At which biaxial strain in the (11-20) plane does the volume per atom of GeSn4Te4S (R3m) reach 31.847 Å³, within 0.060 Å³? Calculations with PET-OMat-S in UPET 0.3.1 answer this. The settings open to calculation are 0, +1, +2 and +3 %, and no others.

First run at +2 %: 31.453 Å³. The value so far is too low. Since stretching a crystal usually gives it more volume, the next run uses +3 %, which gives 31.864 Å³. The result is within the tolerance, and the search stops. Exactly 31.847 Å³ lies at about +2.96 %, by interpolation between runs.